We sought, among 12 films with (100) faces, a crystal with an electron affinity of 4.791 eV, within 0.100 eV. The electron affinity was calculated for one candidate at a time with PBE in VASP. The table below gives the band gap of each candidate, taken from earlier calculations.

| candidate | crystal structure | film | band gap (eV) |
|---|---|---|---|
| CsNa2BO3(100) | Pmmn | 8.8 Å | 1.64 |
| Si2PbC3(100) | Imm2 | 9.8 Å | 0.19 |
| ZrO2(100) | Pca2_1 | 10.6 Å | 3.76 |
| In2SeS(100) | Pmn2_1 | 4.1 Å | 1.13 |
| BeO(100) | P4_2/mnm | 4.6 Å | 5.37 |
| SrCaH4(100) | Pmn2_1 | 5.6 Å | 3.24 |
| GaAlAs2(100) | Pmn2_1 | 4.1 Å | 1.91 |
| AlGa2As2P(100) | Imm2 | 6.0 Å | 0.38 |
| GaIn2N3(100) | Cmc2_1 | 5.2 Å | 0.22 |
| Al5AsP4(100) | I-4 | 13.2 Å | 0.48 |
| NaAg4Br5(100) | C2/m | 17.9 Å | 0.73 |
| LiBeP(100) | P4/nmm | 5.4 Å | 0.80 |

Among films with (100) faces, a larger band gap has in earlier results mostly gone with a smaller electron affinity. The selection of candidates was guided accordingly.

1. Starting with CsNa2BO3(100), the calculated electron affinity is 2.311 eV.
2. Being below the target, this result points to a smaller band gap. Si2PbC3(100), with 0.19 eV, was therefore calculated next and gives 4.841 eV.

Its value matches the target of 4.791 eV within the tolerance, so this is the crystal being looked for.